Goal: a formation energy of -0.647 eV/atom (within 0.010 eV/atom) for Ga2TeS2 (I4_1md), to be reached by adjusting the share of Ga replaced by Al. All runs used PBEsol in the unnamed plane-wave code. The runs were limited to 0, 25, 50, 75 and 100 %. No other settings were possible.

First run at 75 %: -0.791 eV/atom. Too low. With only one point the direction was not known, so a second run followed at 50 %, giving -0.718 eV/atom. The last two results, joined by a straight line, put the target near 26 %. The next run was at 25 %, the closest available, and gave -0.646 eV/atom. That met the target within the tolerance. The search was closed after three runs.